Using SevenNet 0.13.0 with SevenNet-0+D3(BJ), we calculate the bulk modulus of 15 crystals that contain magnesium one by one until one comes to 99.6 GPa, within 5.0 GPa.

The table lists the formation energy for each candidate, taken from earlier calculations.

| candidate | formation energy (eV/atom) |
|---|---|
| MgCdHg2Te4 (Pm) | -0.339 |
| MgMnSe2 (P-4m2) | -0.815 |
| MgZnSn2O6 (Pm) | -1.784 |
| MgI2 (CdI2 type) | -1.383 |
| MgCdGeSnO6 (R3) | -1.881 |
| MgZnGeO4 (Cm) | -1.864 |
| MgZnCl4 (C2/m) | -1.647 |
| MgZn2Cd3O6 (C2) | -1.446 |
| Mg2GeSnO6 (R3) | -2.238 |
| MgNb2O6 (P2/c) | -2.620 |
| CaMgCd2Cl8 (P2_1/m) | -1.777 |
| MgZnF4 (P-42_1m) | -2.912 |
| MgCdHg2Te4 (Pc) | -0.339 |
| MgCdH4O4 (C2/m) | -1.467 |
| MgTiO3 (R3c) | -3.043 |

The choice is guided by earlier results for crystals that contain magnesium: where the formation energy is higher, the bulk modulus is mostly lower.

The first result, for MgCdGeSnO6, is 153.9 GPa. Too high. The next choice is MgI2, whose formation energy of -1.383 eV/atom is higher, and its result is 15.7 GPa. A straight line through the last two results puts the target at a formation energy of about -1.685 eV/atom. Of the remaining candidates, MgZnCl4 comes nearest (-1.647 eV/atom), and it gives 22.3 GPa. The result falls short of the target. We move to a lower formation energy and take MgZnGeO4 (-1.864 eV/atom), which yields 96.7 GPa. This crystal falls within the tolerance and is therefore the match. The search took four runs.